**A screen of crystals of four elements for a chosen effective hole mass**

The task was to find a crystal with an effective hole mass of 0.59 mₑ, within 0.04 mₑ, among 11 crystals of four elements. Calculations used SCAN+rVV10 in VASP 6.6.1, one crystal after another.

The table shows the band gap of the candidates, as found in earlier calculations.

```
candidate            band gap (eV)
GaWBiO6 (P312)               1.843
Bi4Te4SO (P2/m)              0.334
ZrTiSe3S3 (Pm)               0.733
Mg2TiGeO6 (C2/m)             2.666
LaTaSn2O6 (Fm-3m)            1.496
LiIn3Sb2Te2 (P-4m2)          0.383
AlGaTlP3 (P3m1)              0.837
Ga4SbAs2P (P-42m)            0.362
MgCd3Se2S2 (R3m)             1.267
SrMnTeO6 (P312)              2.239
GaBiSeO6 (P312)              1.871
```

For crystals of four elements, earlier data linked band gap and effective hole mass. A larger band gap mostly came with a larger effective hole mass. That guided which candidate we tried.

First came Ga4SbAs2P. Its effective hole mass was 0.08 mₑ. The value fell short, so we moved to a larger band gap. ZrTiSe3S3, at 0.733 eV, gave 0.53 mₑ. We drew a straight line through the last two results. It reached the target at a band gap of about 0.782 eV. The closest remaining candidate was AlGaTlP3 (0.837 eV). It gave 0.19 mₑ. The value for AlGaTlP3 went the wrong way. Band gap did not explain everything. We kept searching. Since the value falls short of the target, the search moves to a larger band gap and takes MgCd3Se2S2 (1.267 eV). Its result is 0.36 mₑ. Fitting a straight line to the last two results gave a band gap of about 1.849 eV. The next run was on GaWBiO6, with 1.843 eV. The value was 0.56 mₑ. This crystal met the target of 0.59 mₑ. The search ended.